The aim of this part of the work was to locate the strain along [110] under uniaxial stress for which the volume per atom of CdGeAs2 (I-42d) equals 25.064 Å³ within a tolerance of 0.030 Å³. The calculations were carried out with SCAN in VASP. Since runs are possible only at -3, -1.5, 0, +1.5 and +3 %, the answer is restricted to these values.

Starting at 0 %, we obtain 25.185 Å³. It is known that stretching a crystal usually gives it more volume. As the current result was too high, this pointed to -3 % as the next setting, and the run there gave 24.878 Å³. From a linear estimate through the previous two runs, the target should lie at about -1.2 %. The closest setting that can be used is -1.5 %, and it gives 25.053 Å³. The result is thus within the tolerance, and the search concluded after three runs in total.